For Zn2CdS3 (P3m1), which strain along [1-100] under uniaxial stress gives a mean nearest-neighbour distance of 2.358 Å, within 0.001 Å? We answer this with calculations in VASP 6.6.1, using r2SCAN. Only the settings -3.6, -2.4, -1.2 and 0 % are available for calculation.

We begin at 0 %, which gives 2.361 Å. The value so far is too high. Since stretching a crystal usually moves its atoms apart, the next setting to try is -1.2 %, which gives 2.358 Å. Since this is close enough to 2.358 Å, the search ends at this point.